For SiC (R3m), we look for the biaxial strain in the (0001) plane that gives a mean nearest-neighbour distance of 1.8923 Å (within 0.0006 Å). Calculations with r2SCAN in the unnamed code will tell us. The available settings are -1.6, -0.8, 0, +0.8 and +1.6 %. No values in between can be computed here.

The first run is at 0 %. It gives 1.8846 Å.

Physics tells us that stretching a crystal usually moves its atoms apart. The value is too low, so we step to +0.8 %. The result is 1.8925 Å.

This is within the tolerance, and the search ends. In total we made two runs.